Using r2SCAN in the unnamed plane-wave code, candidates from 10 crystals of three elements are calculated one after another until one has an elastic constant C12 of 93 GPa, within 3 GPa. Candidates and their volume per atom, known from earlier calculations:

| candidate | volume per atom (Å³) |
|---|---|
| MgSn2Sb2 (R-3m) | 28.45 |
| GaCuO2 (P6_3/mmc) | 10.89 |
| Ge2SeS3 (R-3m) | 20.48 |
| BaTaS3 (P6_3/mmc) | 23.67 |
| Zr2InC (P6_3/mmc) | 18.41 |
| TaPO5 (P4/nmm) | 11.89 |
| TaAl2Rh (P4/mmm) | 15.11 |
| ZnSiAs2 (I-42d) | 21.48 |
| Ti2NbAl5 (P4/mmm) | 15.94 |
| NaMgSb (P4/nmm) | 27.42 |

Guide for crystals of three elements, from earlier results: a larger volume per atom mostly comes with a lower elastic constant C12.

MgSn2Sb2 is run first and yields 29 GPa. Too low. Next comes Ge2SeS3, with a smaller volume per atom of 20.48 Å³, giving 33 GPa. To bring the value up, TaPO5 follows, whose volume per atom of 11.89 Å³ is smaller. Result: 61 GPa. Too low, so next is GaCuO2, with its smaller volume per atom (10.89 Å³). It comes out at 93 GPa. The match to 93 GPa identifies this crystal as the one sought. Four runs were made in all.